To find the shear strain between [010] and [001] at which TaNbMo2 (Pmmm) has a Fermi velocity of 7.24 ×10⁵ m/s (within 0.01 ×10⁵ m/s), I ran LDA calculations in VASP. Only 0, +1.5, +3 and +4.5 % are available as settings for the runs.

The first run, at 0 %, gives 7.26 ×10⁵ m/s. The opening run was at the limit of the settings and gave too high a value. All other settings are therefore on the same side, and +3 % came next. It returned 7.18 ×10⁵ m/s. The target lies between the results at 0 % and +3 %, so the next run is at +1.5 %, between the two. It gives 7.23 ×10⁵ m/s. That is within the tolerance, so the search stops here.